We have 12 crystals of space group R-3m and want one with a density of states near the Fermi level of 0.25 states/eV per atom, give or take 0.01 states/eV per atom. The density of states near the Fermi level is calculated with r2SCAN+D3(BJ), using VASP, for one crystal at a time. The structures used here had already been relaxed with another method, PBEsol.

For every candidate we already know the mean atomic mass, as the following table shows.

```
candidate  mean atomic mass (u)
AlInO2                     43.4
Sr2N                       63.1
Ba2N                       96.2
In2PN                      68.7
B2PN                       16.7
BaAg2Pb                   140.1
AlIn                       70.9
BaGaAg2                   105.7
AlHgO2                     64.9
AlAg                       67.4
Ga2PN                      46.1
NaSn2As2                   82.1
```

We can use what is known about crystals of space group R-3m. In earlier results, those with a higher mean atomic mass mostly had a higher density of states near the Fermi level, and we choose the next candidate accordingly.

The search starts at Ba2N, and the density of states near the Fermi level we obtain is 0.56 states/eV per atom. To bring the result down, we pick a crystal with a lower mean atomic mass, namely B2PN at 16.7 u. The calculation gives 0.23 states/eV per atom. That is too low, so we turn to a crystal with a higher mean atomic mass: AlInO2, with 43.4 u. It gives 0.10 states/eV per atom. With AlInO2, the result moved away from the target although the mean atomic mass pointed the other way. We take this into account and go on. We fell short, so next comes NaSn2As2, whose mean atomic mass of 82.1 u is higher. Its result is 0.29 states/eV per atom. A linear estimate from the last two results points to a mean atomic mass near 74.0 u. The closest remaining candidate is AlIn (70.9 u), which gives 0.42 states/eV per atom. This is a reminder that mean atomic mass is only a guide. The result for AlIn went the wrong way, and the search goes on. Since we are above the target, we move to a lower mean atomic mass. The candidate is Ga2PN (46.1 u), and it gives 0.25 states/eV per atom. That is within the tolerance, so this crystal is the one we wanted.